At which share of Sc replaced by Al does the formation energy of Y2Sc3InN6 (C2/m) reach −1.200 eV/atom, within 0.030 eV/atom? r2SCAN calculations in VASP are used to find out. Only 0, 33.3, 66.7 and 100 % can be used as settings for the runs.

The search begins at 0 %, with a result of −1.728 eV/atom. Too low a value from the first run, made at the outermost setting, leaves one side to search. Running 66.7 % next yields −1.326 eV/atom. A straight line through the last two results puts the target near 88 %. We run the nearest available setting, 100 %, and get −1.203 eV/atom. That matches the target of −1.200 eV/atom within the tolerance, and the search stops here.